Search over biaxial strain in the (001) plane for a set density of TiVSi4 (Amm2)

The question is which biaxial strain in the (001) plane brings the density of TiVSi4 (Amm2) to 4.301 g/cm³, within 0.010 g/cm³. Calculations with PET-MAD-S 1.6 in UPET answer it. The available settings are 0, +1.2, +2.4 and +3.6 %. No others can be run.

At +3.6 %, the first result is 4.143 g/cm³. So far the result is too low. Since stretching a crystal usually lowers its density, the next setting is +1.2 %. It gave 4.298 g/cm³. The value falls inside the tolerance. The search took two runs in all.